Among 12 crystals of three elements, the question is which has a density of states near the Fermi level of 0.84 states/eV per atom, within 0.02 states/eV per atom. To answer it, candidates are calculated in turn with r2SCAN in Quantum ESPRESSO 7.5. All structures were first relaxed with PBEsol. Only then were the listed properties calculated, with a different method.

The mean atomic mass of each candidate is already known and is listed in the table below.

| candidate | structure | mean atomic mass (u) |
|---|---|---|
| LaMnSi | P4/nmm | 74 |
| RuMoN2 | P6_3/mmc | 56 |
| FePtB2 | Amm2 | 68 |
| FeNiB2 | Amm2 | 34 |
| TaNbRu2 | P4/mmm | 119 |
| MnFeCo2 | P2/m | 57 |
| RbB3C5 | Amm2 | 20 |
| Cu2PF | P-4m2 | 44 |
| Co2NiSi6 | P-3m1 | 38 |
| BaCoO3 | P6_3/mmc | 49 |
| NiPtRu2 | P3m1 | 114 |
| ZrTiSi2 | P2_1/m | 49 |

For crystals of three elements, previous results suggest a simple guide: where the mean atomic mass is higher, the density of states near the Fermi level is mostly higher as well. The candidates are picked with this in mind.

The first candidate is RuMoN2, with a density of states near the Fermi level of 0.71 states/eV per atom. The value is too low. A higher mean atomic mass should help, so FePtB2 (68 u) is next. Its result is 0.37 states/eV per atom. Contrary to the rule of thumb, FePtB2 takes the value further from the target. Clearly the mean atomic mass is not the only factor, and we go on. Since the result lies below the target, we turn to a crystal with a higher mean atomic mass. This is NiPtRu2, at 114 u, and it gives 1.19 states/eV per atom. The value is too high. A lower mean atomic mass should help, so LaMnSi (74 u) is next. Its result is 0.83 states/eV per atom. This crystal meets the target of 0.84 states/eV per atom, and the search stops after four runs.